**Dependence of the mean nearest-neighbour distance of GaAgSe2 (I-42d) on the biaxial strain in the (001) plane**

For GaAgSe2 (I-42d), the biaxial strain in the (001) plane is varied until the calculated mean nearest-neighbour distance equals 2.4543 Å within 0.0008 Å. All runs use PBEsol in the unnamed plane-wave code. Calculations are available only at the settings -3.6, -2.4, -1.2 and 0 %.

A first calculation at 0 % gives a value of 2.4694 Å.
At this stage the value was too high. It is known that stretching a crystal usually moves its atoms apart. The search therefore turned to -2.4 %, and the result was 2.4590 Å.
The last two results, joined by a straight line, point to about -3.5 %. Since the nearest available setting is -3.6 %, the next run is made there. It gives 2.4541 Å.
That result is within the tolerance, and the search is complete after three runs.